## Search for a target minimum direct gap among crystals of space group P3m1 that contain sulfur

The search looks among 10 crystals of space group P3m1 that contain sulfur for one with a minimum direct gap of 0.7 eV, within 0.1 eV. Candidates are calculated one by one with PBEsol in GPAW 26.7.0.

The mean atomic mass is already known for each candidate:

```
candidate	mean atomic mass (u)
ZnCd2HgS4	77.4
MgZnS2	38.5
Mg6TeSeS4	40.1
MgCd5S6	64.9
Mg5Cd3S8	44.7
Mg6TeS5	36.1
Mg2HgS3	57.6
Mg2Zn3CdS6	45.8
Zn6Te3Se2S	80.4
Zn4CdS5	53.4
```

Earlier data on crystals of space group P3m1 that contain sulfur show that the minimum direct gap is mostly smaller where the mean atomic mass is higher. This holds for crystals of space group P3m1 that contain sulfur and directs the search.

1. Zn6Te3Se2S comes first and gives a minimum direct gap of 0.4 eV.
2. This is too low, so a crystal with a lower mean atomic mass is next: ZnCd2HgS4, at 77.4 u. It gives 0.6 eV.

This is the crystal that was looked for, and the search ends.